# Searching single layers for a wanted electron affinity

Among 13 single layers, I'm looking for one whose electron affinity comes to 5.32 eV, within 0.08 eV. Method: PBE in GPAW, one candidate per run. The geometries used here were relaxed with PBEsol first.

Here is the band gap for each candidate, taken from earlier calculations.

\begin{tabular}{lr}
\hline
candidate & band gap (eV) \\
\hline
Al6Se5S & 2.06 \\
GeO & 2.11 \\
Li3Ga2FeS6 & 0.27 \\
NaNbCl6 & 2.36 \\
Li3AlGa2S6 & 2.79 \\
MoO2 & 0.99 \\
SnSe2 & 0.80 \\
CdBiClO2 & 3.21 \\
WMoO4 & 1.18 \\
MnCdCl4 & 1.94 \\
GaIn2Se3 & 1.71 \\
SnSeO4 & 3.47 \\
As2Te2Se & 0.85 \\
\hline
\end{tabular}

Past results on single layers point one way. A larger band gap usually comes with a smaller electron affinity, and that helps decide what to try.

The first run is for MoO2: 5.65 eV. Too high. Going to a larger band gap, I picked WMoO4 (1.18 eV), which gives 5.32 eV. This result fits, so this crystal is the answer and the search ends.